This section searches 16 crystals of two elements for a density of 11.59 g/cm³ within 0.40 g/cm³, calculating one candidate at a time with PBE in VASP 6.6.1. For all candidates the mean atomic mass is available in advance. It is listed below.

| candidate | mean atomic mass (u) |
|---|---|
| AlO (P6_3/mmc) | 21 |
| Na2Ru (P4/nmm) | 49 |
| Be2Se (F-43m) | 32 |
| SiO2 (Imma) | 20 |
| TaW2 (P6/mmm) | 183 |
| Nb2O (Pnnm) | 67 |
| Cd3O4 (R-3m) | 57 |
| MgB3 (P6/mmm) | 14 |
| Sc5S (P-43m) | 43 |
| Li2W (P-6m2) | 66 |
| Al3Ag4 (P6/mmm) | 73 |
| WSn (rock salt) | 151 |
| Ca3Co (Cu3Au type) | 45 |
| GaAs3 (P3m1) | 74 |
| RuSi3 (Fm-3m) | 46 |
| ZrC3 (Fm-3m) | 32 |

Earlier results for crystals of two elements show that those with a higher mean atomic mass mostly have a higher density. This guides the choice of the next candidate. For Nb2O, the first candidate, the calculation gives 8.19 g/cm³. The result falls short of the target. The next candidate is therefore GaAs3, whose mean atomic mass is higher at 74 u. Its result is 5.34 g/cm³. Contrary to expectation, the calculation for GaAs3 moves the result away from the target. The mean atomic mass is therefore not decisive by itself. The search is continued. Being below the target, the result points to a crystal with a higher mean atomic mass. For WSn, with 151 u, the calculation gives 11.82 g/cm³. With this result the search among the crystals is complete, after three runs.